The target here is a lattice parameter a of 3.952 Å for InS (I4/mmm), accepted within 0.002 Å. Runs at different values of the pressure are calculated with HSE06 in VASP 6.6.1 until one meets it. No run can be made at settings other than 0, 0.5, 1 and 1.5 GPa.

The starting point is 0 GPa, and the result there is 3.983 Å. So far the value is too high. It is known that pressure usually shortens the lattice parameters, and this points to 0.5 GPa as the next setting. The run there returns 3.971 Å. The last two results define a straight line that reaches the target at about 1.29 GPa. Since the closest setting available is 1.5 GPa, the next run uses it and gives 3.951 Å. This result is within the tolerance, so the search ends here.